Which of 13 crystals of space group P2_13 has a shear modulus of 128 GPa, within 3 GPa? The shear modulus is calculated with PBEsol in VASP for one candidate at a time.

For each candidate, the volume per atom is already available from earlier calculations. Values are listed below.

| candidate | volume per atom (Å³) |
|---|---|
| PdAsSe | 18.731 |
| NiSbS | 16.744 |
| ReSi | 13.516 |
| TiSO | 12.930 |
| OsSi | 13.388 |
| PdSbS | 19.490 |
| RuSi | 12.896 |
| CoSi | 10.548 |
| AlPt | 14.421 |
| NiAsS | 14.723 |
| CoSbS | 15.879 |
| GaRh | 13.868 |
| IrSbTe | 21.876 |

The choice relies on earlier results for crystals of space group P2_13: where the volume per atom is larger, the shear modulus is mostly lower.

Candidate 1, ReSi: shear modulus 105 GPa.

That is too low. Next comes a crystal with a smaller volume per atom: CoSi, at 10.548 Å³. It gives 128 GPa.

This is the crystal that was sought. The search ends.